The question is at which pressure the minimum direct gap of LiZnP (half-Heusler) reaches 2.927 eV, within 0.040 eV. I answered it with HSE06 calculations in Quantum ESPRESSO 7.5. Before these calculations, the structures had been relaxed with PBEsol, which is another method. We can only run at 0, 4, 8 and 12 GPa, which means the closest match among those is the best we can report.

At 12 GPa, the first calculation comes out at 3.426 eV.

That first value was too high, and because it came from the setting at the edge of the range, there's just one direction left to try. 4 GPa came next and gave 2.924 eV.

This one is inside the tolerance, which ends the search.

Interpolated between the runs, the setting for exactly 2.927 eV is about 4.05 GPa.